Finding a given elastic constant C11 among crystals that contain oxygen

Calculations with SevenNet-0 in SevenNet are used, one candidate at a time, to find which of 13 crystals that contain oxygen reaches an elastic constant C11 of 78 GPa, allowing 10 GPa.

Earlier calculations have already provided the formation energy of every candidate, summarised in the table that follows.

```json
[
  {"candidate": "YInCd2O5", "structure": "P6_3/mmc", "formation energy (eV/atom)": -1.8891},
  {"candidate": "TiSiO4", "structure": "F-43m", "formation energy (eV/atom)": -2.9597},
  {"candidate": "Ca2TaAlO6", "structure": "P4/mmm", "formation energy (eV/atom)": -3.0285},
  {"candidate": "Mg2Zn3Cd3O8", "structure": "P3m1", "formation energy (eV/atom)": -1.5692},
  {"candidate": "Ba2TiPbO6", "structure": "Fm-3m", "formation energy (eV/atom)": -2.4202},
  {"candidate": "Hf2GeO6", "structure": "P-3m1", "formation energy (eV/atom)": -2.6780},
  {"candidate": "Sn6O", "structure": "P-31m", "formation energy (eV/atom)": -0.2014},
  {"candidate": "ZrSnPb2O6", "structure": "P4/mmm", "formation energy (eV/atom)": -1.9146},
  {"candidate": "Zn2In2CdO6", "structure": "R3m", "formation energy (eV/atom)": -1.3955},
  {"candidate": "Na6IBrO2", "structure": "P4/mmm", "formation energy (eV/atom)": -1.3775},
  {"candidate": "BaCaSn2O6", "structure": "Fm-3m", "formation energy (eV/atom)": -2.1598},
  {"candidate": "CsKNClO8", "structure": "I-4m2", "formation energy (eV/atom)": -0.5059},
  {"candidate": "Be4Te3O", "structure": "P-43m", "formation energy (eV/atom)": -0.7001}
]
```

For crystals that contain oxygen, earlier calculations indicate that where the formation energy is higher, the elastic constant C11 is mostly lower. This trend steers the search.

The first candidate is BaCaSn2O6, with a calculated elastic constant C11 of 259 GPa. To bring the result down, a crystal with a higher formation energy is needed, and CsKNClO8, with a formation energy of −0.5059 eV/atom, gives 34 GPa. A straight line through the last two results puts the target at a formation energy of about −0.8293 eV/atom. Of the candidates left, Be4Te3O comes nearest, at −0.7001 eV/atom, and gives 84 GPa. With this the result falls inside the tolerance, which identifies the crystal that was looked for.